### Finding the share of Se replaced by S that gives Sn3PbSe4 (Pm-3m) the right longitudinal speed of sound

To settle which share of Se replaced by S yields a longitudinal speed of sound of 4.21 km/s for Sn3PbSe4 (Pm-3m), within 0.02 km/s, a series of r2SCAN calculations was run in VASP. Because runs can only be performed at 0, 25, 50, 75 and 100 %, the question comes down to choosing among these settings.

The search begins at 0 %, where the result is 3.79 km/s.

The search began at the edge of the range, where the result turned out too low. That narrowed the options to settings on one side only, and the following run, with 25 %, gives 3.88 km/s.

The last step went the right way but not far enough, so the next run goes further, to 50 %. It gives 3.98 km/s.

Heading the right way but not yet far enough, the search pushes on to 75 %, where the result is 4.10 km/s.

A linear estimate from the last two runs points to roughly 98 %, so the next run uses the nearest available setting, 100 %, and yields 4.22 km/s.

This result is close enough to the target of 4.21 km/s, and the search stops.

Gathered in one place, the runs look like this, listed from first to last.

| share replaced (%) | longitudinal speed of sound (km/s) |
|---|---|
| 0 | 3.79 |
| 25 | 3.88 |
| 50 | 3.98 |
| 75 | 4.10 |
| 100 | 4.22 |